This entry documents a search among 10 films with (010) faces for an electron affinity of 3.439 eV (tolerance 0.100 eV), evaluating candidates individually with r2SCAN in the unnamed code.

The band gap of each candidate is known from earlier calculations and is listed below.

```
candidate           crystal structure                    film  band gap (eV)
PbO2(010)                           –  15 Å, O at the surface          0.383
HfVO4(010)                       Cmmm                   6.6 Å          0.149
SiSn(010)                          Cm         8.4 Å, H-capped          1.196
SrS3(010)                        Aea2                  12.1 Å          1.505
ZnGaAgSe3(010)                     Cm                   8.0 Å          1.979
AlGaIn2Sb4(010)                    Cm                   9.1 Å          1.001
Sc2TiSiO7(010)                     Cm                   4.3 Å          3.703
Sc4AlGaN6(010)                   C2/m                   9.2 Å          1.401
MgVO3(010)                       Cmcm                  10.1 Å          1.586
Li3AlGa2Se3S3(010)                 Cm                  11.0 Å          2.545
```

The search draws on a tendency seen in earlier results for films with (010) faces, where those with a larger band gap mostly have a smaller electron affinity. For Sc4AlGaN6(010), the first crystal calculated, the electron affinity is 2.156 eV. This result is too low. A crystal with a smaller band gap is therefore next. This is PbO2(010), with a band gap of 0.383 eV. It gives 7.209 eV. A linear estimate from the last two results places the target near a band gap of 1.143 eV. The closest remaining candidate is SiSn(010), at 1.196 eV, which yields 3.506 eV. The result is close enough to 3.439 eV, so this is the crystal that was looked for. The search took three runs.